## Band gap of InHF2 (P4/mmm) as a function of biaxial strain in the (001) plane

Using HSE06@PBE in GPAW 26.7.0, runs at several settings of the biaxial strain in the (001) plane are made until the band gap of InHF2 (P4/mmm) lies within 0.009 eV of 2.334 eV. All calculations start from structures relaxed with PBEsol. Calculations are available only at -2.4, -1.6, -0.8 and 0 %.

The first run, at −0.8 %, gives 2.385 eV. This lies above the target, and the direction is not yet known. The second run, at −2.4 %, gives 2.509 eV. From a linear estimate through the last two points, the target lies at about −0.14 %. The run at the nearest available setting, 0 %, gives 2.329 eV. This meets the target of 2.334 eV within the tolerance, and no further runs are needed.